# Searching among crystals that contain hafnium for a chosen maximum zone-centre phonon frequency without LO shift

There are 15 crystals that contain hafnium to choose from, and the target is a maximum zone-centre phonon frequency without LO shift of 357.64 cm⁻¹, within 20.00 cm⁻¹. Each candidate gets its own PET-OMAD-S calculation in UPET. Earlier calculations already give the bulk modulus of each candidate, as the table shows.

| candidate | bulk modulus (GPa) |
|---|---|
| HfVSi4 (Amm2) | 146 |
| Hf2NbC2N (P3m1) | 253 |
| Hf3Ti5N8 (Pmmm) | 260 |
| HfGaPd2 (Heusler) | 158 |
| HfTi3Si8 (Pmm2) | 133 |
| HfV2SiC4 (P3m1) | 180 |
| HfWCN (P3m1) | 286 |
| Hf3Pt4 (I4/mmm) | 161 |
| Hf2WMoSi8 (Cmm2) | 163 |
| HfTiWN3 (P3m1) | 289 |
| HfTlIrRu (F-43m) | 203 |
| ZrHfV4 (Cm) | 132 |
| HfVSiGe (Pmm2) | 136 |
| HfTa2NbC4 (Pmm2) | 280 |
| HfTiGe2 (Pmn2_1) | 128 |

A useful pattern holds for crystals that contain hafnium in earlier results: a higher bulk modulus mostly comes with a higher maximum zone-centre phonon frequency without LO shift. Starting with HfVSi4, the calculation gives 454.58 cm⁻¹. Since the value is above the target, HfTiGe2 follows, its bulk modulus of 128 GPa being lower. It returns 279.97 cm⁻¹. Joining the last two results with a straight line points to a bulk modulus of roughly 136 GPa. That makes HfVSiGe, with 136 GPa, the next choice. It returns 355.64 cm⁻¹. This crystal fits, and the search ends here.